The aim was a band gap of 2.018 eV for GaIn3S4 (single layer), within 0.010 eV, by varying the biaxial strain in its plane. Calculations used PBE in FLEUR. Structural relaxation had been done with PBEsol before these calculations. Only -1, -0.5, 0, +0.5 and +1 % are available as settings for the runs.

The first run, at 0 %, gives 1.978 eV.

This is too low. To find the direction, we made a second run at -1 %, which gives 2.127 eV.

From a straight line through the last two results, the target lies at about -0.27 %. At -0.5 %, the closest setting, the value is 2.053 eV.

The target of 2.018 eV lies between the results for -0.5 % and 0 %. These settings are neighbours. Neither result is within the tolerance, so the search ends without a match. The closest result, 2.053 eV, came from -0.5 %. Interpolating linearly between the two gives about -0.27 %.